**Which of the crystals of two elements has the wanted degree of spin polarisation near the Fermi level?**

This search looks among 10 crystals of two elements for a degree of spin polarisation near the Fermi level of 39.9 % within 3.0 %. Candidates are taken one by one, and each is calculated with r2SCAN+rVV10 in VASP. All calculations start from structures previously relaxed with r2SCAN. We already have the mean atomic mass for each crystal, as follows.

| candidate | structure | mean atomic mass (u) |
|---|---|---|
| CoRu7 | P-6m2 | 95.80 |
| Co2As | P4/nmm | 64.26 |
| VAg3 | Cu3Au type | 93.64 |
| Fe3Pt | Cu3Au type | 90.65 |
| VO2 | rutile | 27.65 |
| Co7Ir3 | P3m1 | 98.92 |
| VO2 | P4_2/mnm | 27.65 |
| CoNi3 | Cu3Au type | 58.75 |
| CoNi2 | CdI2 type | 58.77 |
| CoCu3 | Cu3Au type | 62.39 |

For crystals of two elements, earlier results suggest that the degree of spin polarisation near the Fermi level is mostly lower where the mean atomic mass is higher. We use this as a guide. First, VO2 (rutile) is calculated, with a result of 100.0 %. The value is too high. Co2As, whose mean atomic mass is higher at 64.26 u, comes next and gives 45.4 %. Since the result is above the target, the next candidate should have a higher mean atomic mass. We choose Fe3Pt (90.65 u), which gives 79.6 %. Contrary to the rule of thumb, Fe3Pt takes us away from the target. More than the mean atomic mass is at play, so the search continues. Since the result is above the target, the next candidate should have a higher mean atomic mass. We choose Co7Ir3 (98.92 u), which gives 37.5 %. This matches the target of 39.9 % within the tolerance, so this crystal is the one we were looking for, found after four runs.